The question was which of 11 crystals that contain antimony had a density of 4.2 g/cm³, within 0.2 g/cm³. The density was calculated for one candidate at a time with PW91 in Quantum ESPRESSO.

The following table gives the known mean atomic mass of each candidate.

<table>
<tr><th>candidate</th><th>structure</th><th>mean atomic mass (u)</th></tr>
<tr><td>Na6BiSb</td><td>P-6m2</td><td>58.59</td></tr>
<tr><td>Nb3Sb</td><td>Pm-3n</td><td>100.12</td></tr>
<tr><td>ScSb</td><td>rock salt</td><td>83.36</td></tr>
<tr><td>Sb2AsN</td><td>P-4m2</td><td>83.11</td></tr>
<tr><td>Nb6BiSb</td><td>Pm-3</td><td>111.02</td></tr>
<tr><td>Ca3SbN</td><td>Pm-3m</td><td>51.20</td></tr>
<tr><td>Sb2O3</td><td>P-3m1</td><td>58.30</td></tr>
<tr><td>Zn2PbSbP</td><td>P4mm</td><td>98.14</td></tr>
<tr><td>InSb</td><td>wurtzite</td><td>118.29</td></tr>
<tr><td>LiZnSb</td><td>P6_3mc</td><td>64.69</td></tr>
<tr><td>AlSb</td><td>zinc blende</td><td>74.37</td></tr>
</table>

The choice of candidates followed earlier results for crystals that contain antimony, in which a higher mean atomic mass mostly came with a higher density. The first candidate was Zn2PbSbP, whose density came out as 6.3 g/cm³. A candidate with a lower mean atomic mass was needed because the result was too high. AlSb, with 74.37 u, gave 4.1 g/cm³. With this result the crystal sought was found, and no further candidates were calculated.